The question is at which strain along [100] under uniaxial stress the density of GaIn3Cu4O8 (P2/m) reaches 6.305 g/cm³, within 0.005 g/cm³. I answer it with PBEsol calculations in VASP. Keep in mind that the setup allows 0, +1, +2 and +3 % and nothing else.

My first run is at 0 %. It gives 6.366 g/cm³. At this point the result is too high, and stretching a crystal usually lowers its density. That points to +1 %, and the run there gives 6.336 g/cm³. Going by a straight line through the last two points, the target lies at about +2.0 %. So I take +2 %, the nearest setting, which gives 6.306 g/cm³. This lies within the tolerance, so I stop the search.

The table below lists all the runs I describe above, in the order I ran them.

```
strain (%)  density (g/cm³)
0                     6.366
1                     6.336
2                     6.306
```